The aim is to identify, among 12 films with (10-10) faces, one with an electron affinity of 3.095 eV within 0.100 eV. The candidates are calculated one after the other with PBEsol in SIESTA. The band gap of each candidate is known from earlier calculations and is listed in the table below.

```
candidate,crystal structure,film,band gap (eV)
GaAs(10-10),wurtzite,13.7 Å,0.88
ScIn3N4(10-10),–,"12 Å, Sc at the surface",0.85
ScGaO3(10-10),P6_3/mmc,11.4 Å,1.41
Cs3BrCl2(10-10),P-3m1,8.6 Å,3.84
KSnAs(10-10),–,"7 Å, As at the surface",0.43
Ge(10-10),P6_3/mmc,"3.5 Å, H-capped",1.61
Li3N(10-10),P6/mmm,12.5 Å,0.99
RbZnBr3(10-10),P6_3/mmc,19.1 Å,3.30
Sr2MgH5Cl(10-10),–,"9 Å, Cl at the surface",2.05
InAs(10-10),wurtzite,7.5 Å,0.96
ZnO(10-10),wurtzite,14.2 Å,1.01
Sr2MgH5Br(10-10),–,"9 Å, Br at the surface",1.95
```

For films with (10-10) faces, a larger band gap has mostly been found to go with a smaller electron affinity in earlier results, and the choice of the next candidate is guided accordingly. For the first candidate, Sr2MgH5Br(10-10), the calculation gives 2.409 eV. This result is too low, so a crystal with a smaller band gap is taken next: ScGaO3(10-10), with a band gap of 1.41 eV. It gives 3.322 eV. If the last two results are joined by a straight line, the target corresponds to a band gap of about 1.54 eV. Among the remaining crystals, Ge(10-10), at 1.61 eV, lies nearest. It yields 3.130 eV. This crystal is therefore the one that was sought, and the search ends.